Search among 8 crystals of space group P4/mmm that contain silver for a basal-plane product of resistivity and mean free path of 56.095 ×10⁻¹⁶ Ω m² within 0.100 ×10⁻¹⁶ Ω m², calculating one candidate at a time with PBE in GPAW. The volume per atom of each candidate is known from earlier calculations.

| candidate | volume per atom (Å³) |
|---|---|
| TiTaAg2 | 17.40 |
| AgIr | 16.02 |
| Ti2AlAg | 16.63 |
| Al3Ag | 16.79 |
| AgAu | 17.95 |
| KAg | 34.68 |
| AgRh | 15.97 |
| AgPt | 16.53 |

In earlier results for crystals of space group P4/mmm that contain silver, the basal-plane product of resistivity and mean free path is mostly larger when the volume per atom is larger. This is used to pick candidates.

Beginning with AgIr, the result is 4.037 ×10⁻¹⁶ Ω m².

The result is too low, so KAg follows, its volume per atom larger at 34.68 Å³. Result 56.096 ×10⁻¹⁶ Ω m².

It is within tolerance, so this is the crystal sought.